### Finding the right strain along [001] under uniaxial stress for a chosen volume per atom in BaHf2PbO6 (Pmm2)

We look for the strain along [001] under uniaxial stress that gives BaHf2PbO6 (Pmm2) a volume per atom of 14.153 Å³, within 0.009 Å³. Each run is a PBEsol calculation in VASP 6.6.1. Runs were possible at a fixed set of settings only. These were 0, +0.8, +1.6 and +2.4 %.

A first calculation at +1.6 % gives 14.275 Å³. The search tries +0.8 % next and gets 14.217 Å³. The reason for this choice is simple. The value was too high, and stretching a crystal usually gives it more volume.

A linear estimate from the last two results points to about -0.08 %. We run the closest setting, 0 %, and get 14.158 Å³. This is close enough to the target of 14.153 Å³. The search stops after three runs.